# Searching crystals of space group Cmc2_1 for a chosen minimum direct gap

Which of 13 crystals of space group Cmc2_1 has a minimum direct gap of 5.64 eV, within 0.10 eV? The minimum direct gap is calculated for one candidate at a time with PBE in VASP 6.6.1. The following table gives the volume per atom of the candidates, taken from earlier calculations.

```
candidate  volume per atom (Å³)
MgTi2O5                  11.650
Sc2ZrGeO7                12.216
TaTlO4                   14.367
Li4ZrS3O                 17.735
Rb2S3                    32.113
Al2GaN3                  11.002
LiSi2N3                   9.892
Zn2SnO3                  14.210
Zn2CdTe3                 31.605
Al3BN4                    9.339
Ti2N2O                   16.694
TaInO4                   13.448
Hf2N2O                   20.318
```

Among crystals of space group Cmc2_1, a larger volume per atom mostly goes with a smaller minimum direct gap, as earlier results show. We use this to choose among the candidates.

The first calculation is for Hf2N2O and gives 3.38 eV.

This is too low, so the next candidate should have a smaller volume per atom. We take LiSi2N3, whose volume per atom is 9.892 Å³. It gives 5.57 eV.

The result for LiSi2N3, 5.57 eV, meets the target. In total, two runs were made.